Among 12 crystals that contain antimony, I searched for one whose Young's modulus equals 193 GPa to within 5 GPa, using r2SCAN+SOC calculations in the unnamed code, one candidate at a time.

Earlier calculations provide the volume per atom for each candidate, as listed in the following table.

| candidate | structure | volume per atom (Å³) |
|---|---|---|
| Al4SbAsP2 | R3m | 23.168 |
| In4SbAsP2 | R3m | 28.662 |
| Ga7Sb3As4 | R3 | 25.191 |
| Ga7Sb3P4 | R3 | 23.536 |
| Ga3In2Sb5 | C2 | 31.261 |
| Ga4SbAsP2 | R3m | 22.908 |
| VRuSb | half-Heusler | 18.066 |
| AlIn2Sb3 | P-3m1 | 26.648 |
| TaRuSb | half-Heusler | 19.413 |
| GaInSbAs | R3m | 28.672 |
| InSb | rock salt | 28.272 |
| NbRuSb | half-Heusler | 19.495 |

Earlier results for crystals that contain antimony show that those with a larger volume per atom mostly have a lower Young's modulus. I used this to guide the choice of the next candidate. The Young's modulus of Ga3In2Sb5, the first candidate, is 71 GPa. Because this is too low, I picked NbRuSb next, with a smaller volume per atom (19.495 Å³). The calculation yields 193 GPa. That is within the tolerance of the target, and I stopped the search at this crystal.